Target: density of 10.418 g/cm³ ± 0.300 g/cm³ among 16 crystals of space group I4/mmm that contain silver. Candidates are calculated one by one with PBEsol in VASP. Each candidate's mean atomic mass is known in advance, as follows:

| candidate | mean atomic mass (u) |
|---|---|
| NaAg2BN2 | 46 |
| In3Ag | 113 |
| KAg2BN2 | 49 |
| Al2CuAg2 | 67 |
| Ag3Cl2F | 69 |
| CuAg2BN2 | 53 |
| LiAg2BN2 | 44 |
| Ag3Au | 130 |
| MnAg2F4 | 50 |
| Ag2SnBr4Cl2 | 81 |
| Y2AgO4 | 50 |
| Ag2BC2 | 50 |
| Cu2Ag3Pt2 | 120 |
| CoAg2 | 92 |
| Cs2AgBiI4Br2 | 125 |
| AgSn3 | 116 |

Among crystals of space group I4/mmm that contain silver, a higher mean atomic mass has mostly gone with a higher density in earlier results. The search uses this to pick candidates. Starting with Y2AgO4: 6.369 g/cm³. Below target. Next is CoAg2, with a higher mean atomic mass of 92 u: 10.368 g/cm³. This crystal matches the target within the tolerance, which ends the search after two runs.